Objective: a volume per atom of 10.468 Å³ ± 0.020 Å³ for Mg2TiO4 (P4_122), reached by adjusting the biaxial strain in the (001) plane. Method: AM05, run in VASP 6.6.1. Calculations are restricted to the settings -4.5, -3, -1.5 and 0 %.

Starting at 0 %, the result is 10.753 Å³. The result so far is too high, and stretching a crystal usually gives it more volume. On that basis the search continues with -1.5 %, which returns 10.612 Å³. A straight line through the two latest points meets the target near -3.0 %, so -3 % is chosen. Result: 10.458 Å³. The search ends here, since the result is close enough to the target. Total: three runs.